## Screening of crystals that contain indium for a chosen value of the mean nearest-neighbour distance

Which of 14 crystals that contain indium reaches a mean nearest-neighbour distance of 2.3374 Å within 0.0400 Å? I address this with PBEsol calculations in Quantum ESPRESSO 7.5, one candidate after another.

Below, the candidates are listed with their mean atomic mass, which is already known.

| candidate | structure | mean atomic mass (u) |
|---|---|---|
| In4Sb3N | P-43m | 104.8 |
| GaInAs2 | I-42d | 83.6 |
| In5B2N7 | R3m | 49.6 |
| Ga2In4Sb2AsP3 | Cm | 84.2 |
| In2Hg | I4/mmm | 143.4 |
| In5Sb3As2 | R3m | 108.9 |
| AlInP2 | P-4m2 | 50.9 |
| AlGaInAs3 | P3m1 | 72.7 |
| KIn9Co2 | P6/mmm | 99.2 |
| In2Si2O7 | C2/m | 36.2 |
| YSc2InN4 | P4/mmm | 43.7 |
| Ga3In2N5 | C2 | 50.9 |
| InCuTe2 | P-4m2 | 108.4 |
| InAgAu | R3m | 139.9 |

Among crystals that contain indium, a higher mean atomic mass has mostly gone with a larger mean nearest-neighbour distance in earlier results, and I rely on this to choose among the candidates.

1. In5Sb3As2 is calculated first and gives 2.7184 Å.
2. With the result above the target, I move to GaInAs2, whose mean atomic mass of 83.6 u is lower. The calculation gives 2.5025 Å.
3. Following a straight line through the last two results, the target should lie near a mean atomic mass of 64.3 u. The closest remaining candidate, AlGaInAs3 at 72.7 u, gives 2.4787 Å.
4. The result exceeds the target. I therefore choose AlInP2, whose mean atomic mass is lower at 50.9 u, and obtain 2.4201 Å.
5. The value lies above the target, so I select YSc2InN4, with a lower mean atomic mass of 43.7 u. I find 2.3133 Å.

I therefore take this crystal as the one I was looking for, since its result meets the target within the tolerance. In total I made five runs.